The question is at which biaxial strain in the (001) plane the strain normal to the plane of YHg (CsCl type) reaches −2.21 %, within 0.20 %. We answer it with rSCAN calculations in VASP 6.6.1. The set of possible runs is limited to -2, -1, +1 and +2 %.

At −2 %, the first calculation comes out at 2.61 %. The current value is too high. It is known that a crystal that is stretched in a plane usually gets thinner across it. Following that, the next setting is +1 %, with a result of −1.15 %.

A linear estimate from the last two points puts the target near +1.8 %. So we go to +2 %, the closest available setting, and get −2.21 %. That meets the target of −2.21 % within the tolerance. The search took three runs in total.